Finding the biaxial strain in the (10-10) plane at which ScAlN2 (R-3m) reaches a target density

To answer at which biaxial strain in the (10-10) plane the density of ScAlN2 (R-3m) reaches 3.93 g/cm³ within 0.01 g/cm³, runs with MACE-MPA-0 in MACE 0.3.16 are carried out. Only the settings 0, +1.2, +2.4 and +3.6 % were available for the runs.

The first run, at 0 %, gives 4.14 g/cm³.

It is known that stretching a crystal usually lowers its density. With the present value too high, the next run therefore uses +2.4 %, which yields 4.00 g/cm³.

The last two runs, joined by a straight line, place the target at about +3.6 %. At +3.6 %, the nearest setting to that, the result is 3.93 g/cm³.

Here the tolerance is met, and the search stops after three runs in total.

For reference, every run discussed in this section is collected in the following table in chronological order.

| strain (%) | density (g/cm³) |
|---|---|
| 0 | 4.14 |
| 2.4 | 4.00 |
| 3.6 | 3.93 |